On the strain along [010] under uniaxial stress required for a given volume per atom of SrCuO2 (Cmcm)

At what strain along [010] under uniaxial stress does the volume per atom of SrCuO2 (Cmcm) reach 13.684 Å³, to within 0.010 Å³? This question is addressed here by calculations with HISS in the unnamed code. The set of settings at which calculations were possible is limited to -2, -1, 0, +1 and +2 %.

Calculated at -1 %, the value is 13.658 Å³. At this stage the result is too low. It is known that stretching a crystal usually gives it more volume, and the search therefore moves to +1 %. This setting gives 13.789 Å³.

With the target bracketed by the runs at -1 % and +1 %, the next calculation is made at 0 %, within that interval, yielding 13.721 Å³. No setting satisfies the requirement. The target, 13.684 Å³, falls between the results obtained with the neighbouring settings -1 % and 0 %, and neither is within the tolerance. Setting -1 % comes nearest, with 13.658 Å³. Interpolating linearly between the two gives approximately -0.6 %.

The runs described above are collected in the following table, in the order in which they were carried out.

```
strain (%)  volume per atom (Å³)
-1                        13.658
1                         13.789
0                         13.721
```